**Screening crystals of space group P-42m by minimum direct gap**

We want a crystal with a minimum direct gap of 2.9 eV, to within 0.1 eV, from a list of 9 crystals of space group P-42m. The calculations, with LDA in CP2K, go one candidate at a time. The table below gives the mean nearest-neighbour distance for each candidate, taken from earlier calculations.

| candidate | mean nearest-neighbour distance (Å) |
|---|---|
| AlGaB2As4 | 2.1934 |
| AlGaB2P4 | 2.0930 |
| ScAl2InN4 | 1.9512 |
| Al4Bi2SbAs | 2.5672 |
| Si5Sn2Pb | 2.4512 |
| CaZn6CdS8 | 2.3493 |
| ScGa2InN4 | 1.9958 |
| AlGaB2N4 | 1.6859 |
| Si5GeSn2 | 2.4163 |

In earlier results for crystals of space group P-42m, the mean nearest-neighbour distance and the minimum direct gap have mostly moved in opposite directions, so that a larger mean nearest-neighbour distance meant a smaller minimum direct gap. The search follows this trend.

We start with ScGa2InN4. Its minimum direct gap is 2.0 eV.

The last result lies below the target, which calls for a smaller mean nearest-neighbour distance. The candidate AlGaB2N4, at 1.6859 Å, yields 3.4 eV.

The result is above the target. Turning to a crystal with a larger mean nearest-neighbour distance, we pick ScAl2InN4 (1.9512 Å) and get 2.8 eV.

That result lies within the tolerance, which makes this crystal the one being sought. The search ends after three runs.